The question is at which share of Si replaced by Ge the lattice parameter a of YSi2 (P6/mmm) reaches 4.1334 Å, within 0.0080 Å. We answer it with PBEsol calculations in GPAW 26.7.0. Keep in mind that the calculations are available at 0, 6.25, 12.5 and 25 % and at no other settings.

At 0 %, the result is 4.0750 Å. We began at the edge of the range of settings, and the value fell short. The search can only continue on the remaining side, and the next candidate is 6.25 %, giving 4.0960 Å.

A linear estimate from the last two runs puts the target near 17.4 %. We run at 12.5 %, the closest available setting, and get 4.1111 Å. A straight line through the last two runs reaches the target at about 21.7 %. The nearest available setting is 25 %, which gives 4.1497 Å. Between the neighbouring settings 12.5 % and 25 % the result passes through the target of 4.1334 Å, but neither setting lands inside the tolerance. The best available is 25 %, giving 4.1497 Å. A straight-line estimate places the crossing near 19.7 %.

Below is the complete list of runs, kept in the order in which they were done.

```
share replaced (%),a (Å)
0,4.0750
6.25,4.0960
12.5,4.1111
25,4.1497
```